# Pressure as a control on the mean nearest-neighbour distance of Al2Cu (I4/mcm)

My aim in this section is to find the pressure at which Al2Cu (I4/mcm) attains a mean nearest-neighbour distance of 2.4560 Å, to within 0.0030 Å. The calculations were done with PBEsol, using GPAW. Calculations are available only at the following settings: 0, 3, 6 and 9 GPa.

A first calculation at 0 GPa yields 2.5154 Å.

It is known that pressure usually brings the atoms closer together. With the current value too high, this points me towards 3 GPa, where the result is 2.4940 Å.

On a linear estimate from the last two runs, the target lies at about 8.3 GPa. The next run was therefore at 9 GPa, which is as close as the settings allow, and it gives 2.4576 Å.

With this result inside the tolerance, no further runs are needed. The search took three runs.